I searched for the biaxial strain in the (0001) plane at which the calculated minimum direct gap of ZrHf4Se10 (P-3m1) equals 1.38 eV within 0.01 eV. All runs used r2SCAN+D3(BJ) in VASP. Only a fixed set of settings could be run, namely -2.4, -1.6, -0.8 and 0 %.

The first run, at 0 %, gave 1.41 eV. At the extreme setting used first, the result came out too high. This left settings on one side only, and the following run, at -0.8 %, gave 1.38 eV. This is within the tolerance, so the search ended there after two runs.